Matching a wanted band gap among crystals that contain potassium

To find which of 14 crystals that contain potassium reaches a band gap of 3.9 eV, to within 0.2 eV, the candidates go through HSE06@PBE calculations in GPAW 26.7.0 one at a time. All geometries had first been relaxed with PBEsol, a different method from the one used here. The mean atomic mass of every candidate is already known and listed below.

```
candidate                 mean atomic mass (u)
KAuF6 (R-3m)                             43.76
KPt2S3 (R-3m)                            87.57
Cs3KI4 (Pm-3m)                          118.18
K3AgBr4 (Pm-3m)                          68.10
K2ZnS2O6 (R-3m)                          27.61
K2IClO6 (Pm)                             33.65
K2SiO3 (Cmcm)                            25.71
KNaTaNbO6 (Pmmm)                         43.19
K2Li2I2O (I4/mmm)                        51.70
RbK2AuO (P4/mmm)                         75.33
KNaTa2O6 (Amm2)                          52.00
KNaF2 (P4/mmm)                           25.02
KCdF3 (cubic perovskite)                 41.70
K2PtCl6 (Fm-3m)                          54.00
```

The search is guided by earlier results for crystals that contain potassium, in which a higher mean atomic mass usually came with a smaller band gap.

Calculated first, K3AgBr4 yields a band gap of 2.7 eV. The value falls short, which calls for a lower mean atomic mass. Next comes K2Li2I2O, with 51.70 u, and it yields 4.3 eV. If the last two results are joined by a straight line, the target falls at a mean atomic mass of roughly 55.80 u. Of the remaining crystals, K2PtCl6 (54.00 u) is nearest, and it yields 3.1 eV. Since the result is too low, the search turns to KNaTa2O6, whose mean atomic mass is lower at 52.00 u. Its result is 4.0 eV. This is the crystal the search was looking for, found after four runs.